## Finding the share of Na replaced by Li that gives NaH (rock salt) a chosen density

Calculations with PET-MAD-S 1.6+D3(BJ) in UPET 0.3.1 are used to find the share of Na replaced by Li at which the density of NaH (rock salt) comes to 1.51 g/cm³, within 0.03 g/cm³. For this question the available settings are 0, 25, 50, 75 and 100 %. No other values can be computed.

A first run is made at 100 %. It gives 0.86 g/cm³. A result below the target from the first run, made at an extreme setting, leaves only one side of the range to explore. The search therefore moves to 75 %, where the value is 1.08 g/cm³. The last two results, joined by a straight line, reach the target at about 26 %. A run at 25 %, the nearest setting, gives 1.39 g/cm³. Following a straight line through the last two runs, the target lies near 6 %. The next run uses 0 %, the nearest setting, and gives 1.52 g/cm³. The target, 1.51 g/cm³, is reached within the tolerance, so the search ends.